## Selecting from crystals that contain silicon by Fermi velocity

Which of 11 crystals that contain silicon has a Fermi velocity of 9.80 ×10⁵ m/s? A deviation of up to 0.30 ×10⁵ m/s is accepted. The Fermi velocity is computed with PBEsol in GPAW, for one crystal after another. Before these calculations, the structures had been relaxed with r2SCAN. The table below gives the known mean atomic mass of each candidate.

```
candidate              mean atomic mass (u)
MoSiC2 (P3m1)                            37
PtSi (CsCl type)                        112
BaSi2 (P6/mmm)                           64
PtSi (zinc blende)                      112
NbWSiC (Pmm2)                            79
VWSiC (Pmm2)                             69
TaWSiC (R3m)                            101
TiMoSi (half-Heusler)                    57
TiVSi2 (Pmmm)                            39
TaSiC2 (P3m1)                            58
PtSi (NiAs type)                        112
```

Among crystals that contain silicon, a higher mean atomic mass mostly goes with a higher Fermi velocity. The search uses this to choose the next candidate.

1. The first candidate is TiVSi2. Its Fermi velocity comes out as 3.77 ×10⁵ m/s.
2. Since the value is too low, the next crystal needs a higher mean atomic mass. TaWSiC has a mean atomic mass of 101 u. Its calculated value is 4.17 ×10⁵ m/s.
3. The value is too low. PtSi (CsCl type) is calculated next, because its mean atomic mass of 112 u is higher. The result is 9.93 ×10⁵ m/s.

The target of 9.80 ×10⁵ m/s is met by this crystal. The search stops after three runs.